Minimum direct gap of MgO (P4_2/mnm) as a function of pressure

We look for the pressure at which MgO (P4_2/mnm) has a minimum direct gap of 3.34 eV. A deviation of up to 0.02 eV is accepted. Each run is a PBEsol calculation with the unnamed code. The list of possible settings is fixed: -2, -1, 0, 0.3, 0.7, 1.5, 3, 5, 7.5 and 10 GPa. Runs at other settings are not possible.

The search begins at -2 GPa, with a result of 3.29 eV. Run one sat at the edge of the available settings. The value it gave was too low. So the search can only move one way from here. Next up is 0.7 GPa, which gives 3.40 eV.

The last two runs suggest, by a straight line, a setting of about -0.77 GPa. The closest we can use is -1 GPa. It gives 3.33 eV. That is within the tolerance of the target. The search ends here.